Using UPET 0.3.1 with PET-OMat-S, we search for the biaxial strain in the (001) plane at which the in-plane stress of LiInCd2Se4 (I-42m) equals 0.6 GPa within 0.1 GPa. Calculations can only be run at the following settings: -3, -1.5, +1.5 and +3 %.

The first calculation is made at −3 % and gives −1.3 GPa. Our value is too low. It is known that more stretching needs more tensile stress, so the search continues with −1.5 %. This gives −0.6 GPa. From a straight line through the two most recent points, the target lies near +1.1 %. At +1.5 %, the nearest available setting, the result is 0.6 GPa. This result is close enough to the target, so no further runs are needed.